To find a bulk modulus of 109.65 GPa, within 6.00 GPa, among 12 crystals that contain oxygen, we calculate the bulk modulus of single candidates in turn, with MACE-MPA-0 in MACE.

For each candidate, the table lists the formation energy from earlier calculations.

| candidate | formation energy (eV/atom) |
|---|---|
| SiGeSn2O8 (Cmmm) | −1.9690 |
| Ba2Cu2O3 (C2/m) | −1.7695 |
| Sr4Sb2O (I4/mmm) | −1.6213 |
| ZnAl4CdO8 (C2/m) | −2.5079 |
| Zn2Cd2SO3 (P4/mmm) | −0.9794 |
| TiAl2PbO6 (P4/mmm) | −2.3080 |
| LiSn2BiO6 (R3) | −1.7024 |
| Na4RuO4 (I4/m) | −1.3876 |
| GeSnO4 (Pmmm) | −1.7284 |
| ErScP2O8 (I-4m2) | −3.1424 |
| YTlO3 (R32) | −2.2097 |
| Sc2ZnSiO6 (P-6m2) | −2.7899 |

Among crystals that contain oxygen, a higher formation energy has mostly gone together with a lower bulk modulus in earlier results, and this guides our choice. Our first candidate, ErScP2O8, has a bulk modulus of 139.99 GPa. The value lies above the target. Moving to a higher formation energy, we calculate ZnAl4CdO8, whose formation energy is −2.5079 eV/atom, and get 185.99 GPa. The value for ZnAl4CdO8 lies further from the target, which the rule of thumb did not predict. So the formation energy is not all that matters, and we go on. Since we are above the target, we choose a crystal with a higher formation energy. LiSn2BiO6, at −1.7024 eV/atom, gives 105.07 GPa. This is the crystal we were looking for, and the search ends here after three runs.